Calculations with PBEsol in Quantum ESPRESSO were used to determine the biaxial strain in the (100) plane at which Si2N2O (Cmc2_1) attains a band gap of 4.60 eV, within 0.02 eV. Within this study, runs can be made at 0, +1, +2 and +3 % and at no other setting.

A first calculation at 0 % results in 4.95 eV. +1 % was tried next, because the first run, made at the end of the range of settings, gave a value that was too high and left candidates on one side only. It gave 4.84 eV. At +3 %, the setting closest to the linear estimate of +3.2 %, the result is 4.59 eV. This lies within the tolerance, and the search for 4.60 eV ended after three runs.